# Adjustment of biaxial strain in the (10-10) plane to reach a chosen mean nearest-neighbour distance for YCo5 (P6/mmm)

For YCo5 (P6/mmm), the biaxial strain in the (10-10) plane is sought at which the mean nearest-neighbour distance comes to 2.489 Å, with a tolerance of 0.001 Å. Each run uses PBE as implemented in VASP 6.6.1. The available runs are restricted to the settings -1.5, -1, -0.5 and 0 %.

The first run, at 0 %, gives 2.497 Å. It is known that stretching a crystal usually moves its atoms apart. With the present value too high, the appropriate next setting is -1 %, and it gives 2.480 Å. Drawing a straight line through the two most recent results gives about -0.47 % for the target. The run at -0.5 %, the nearest available setting, gives 2.489 Å. This meets the target within the tolerance, and the search is concluded.

The runs described above are listed below in the order in which they were performed.

```
strain (%)	mean nearest-neighbour distance (Å)
0	2.497
-1	2.480
-0.5	2.489
```